We want to find the uniaxial strain along z at which SiO2 (rutile) has a width of the top valence band of 2.66 eV, give or take 0.01 eV. The runs use LDA in the unnamed plane-wave code. You can choose from 0, +0.6, +1.2, +1.8 and +3 %. Other settings cannot be run.

At 0 %, the first calculation comes out at 2.76 eV. With the first run at the end of the range already too high, every remaining candidate lies on one side. The workflow picks +0.6 % and obtains 2.73 eV. From the last two runs, a linear estimate lands at about +2.00 %. The closest setting we have is +1.8 %. There the value is 2.68 eV. We keep going the same way, now to +3 %, since the last step did not reach the target. The result is 2.63 eV. No available setting meets the target. Neighbouring settings +1.8 % and +3 % bracket 2.66 eV, yet both results fall outside the tolerance. Of the two, +1.8 % comes closest at 2.68 eV, and linear interpolation puts the target near +2.28 %.